### Search among crystals of two elements for a crystal with a given longitudinal speed of sound

Which of 14 crystals of two elements has a longitudinal speed of sound of 5.4 km/s within 0.2 km/s? The longitudinal speed of sound is calculated with r2SCAN in VASP, one candidate at a time.

The known mean atomic mass of the candidates is as follows:

\begin{tabular}{lrr}
\hline
candidate & structure & mean atomic mass (u) \\
\hline
FeF2 & rutile & 31.3 \\
Rh7W & Fm-3m & 113.0 \\
NbC & WC type & 52.5 \\
YAs & rock salt & 81.9 \\
Ru3Sb & Cu3Au type & 106.2 \\
AlPt3 & Cu3Au type & 153.1 \\
HfN & rock salt & 96.2 \\
MnAl2 & fluorite & 36.3 \\
Pd3Pt & Cu3Au type & 128.6 \\
SnTe & NiAs type & 123.2 \\
MoSi2 & P6\_222 & 50.7 \\
SiO2 & Pa-3 & 20.0 \\
NiAu3 & Cu3Au type & 162.4 \\
RhSi & P2\_13 & 65.5 \\
\hline
\end{tabular}

Earlier results for crystals of two elements show that those with a higher mean atomic mass mostly have a lower longitudinal speed of sound, which guides the choice.

1. RhSi comes first and gives 6.6 km/s.
2. The value exceeds the target, so HfN, with a higher mean atomic mass of 96.2 u, comes next and gives 6.1 km/s.
3. From the last two results, a straight line suggests a mean atomic mass of about 139.2 u. Pd3Pt, with 128.6 u, is nearest among the rest and gives 4.4 km/s.
4. The straight line through the last two results reaches the target near a mean atomic mass of 109.5 u. The nearest candidate left is Ru3Sb (106.2 u), with 5.4 km/s.

The search therefore ends here, with this crystal as the one sought.